**Finding the pressure that gives CoPtO2 (R-3m) a chosen basal-plane Drude plasma energy**

Suppose we want the basal-plane Drude plasma energy of CoPtO2 (R-3m) to be 5.952 eV, within 0.005 eV. At which pressure does this happen? We find out through calculations with r2SCAN, run in the unnamed plane-wave code. Only 0, 1.5, 3 and 4.5 GPa are available as settings for the runs, and any answer must be chosen from among them.

At 0 GPa, the starting point of the search, the result is 5.915 eV.
Since the first run sat at the edge of the available settings and its value was too low, all remaining candidates lie on one side. Of these, 1.5 GPa comes next, and it gives 5.949 eV.
The result lies within the tolerance, which means the search is finished. Reaching 5.952 eV took two runs.